# Finding the biaxial strain in the (001) plane that gives Sn (diamond) a chosen density

We look for the biaxial strain in the (001) plane at which the density of Sn (diamond) reaches 5.598 g/cm³ within 0.006 g/cm³, and answer this with r2SCAN calculations in VASP. The available settings are -1, -0.5, 0, +0.5 and +1 %, and no others.

The first run, at 0 %, gives 5.566 g/cm³. So far the result is too low, and stretching a crystal usually lowers its density. The search therefore continues with −0.5 % and obtains 5.596 g/cm³. The value falls within the tolerance, and the search concludes here.